For SiGe (P-6m2) I look for the pressure that brings the volume per atom to 23.026 Å³, give or take 0.030 Å³, using GFN1-xTB in tblite. The settings available to me are 0, 0.5, 1, 1.5 and 2 GPa, and no others.

Run 1, at 0.5 GPa, gives 22.867 Å³. The last result is too low, and pressure lowers the volume per atom. I therefore chose 0 GPa as the next setting. Result: 23.010 Å³. Close enough to 23.026 Å³. I stop the search after two runs.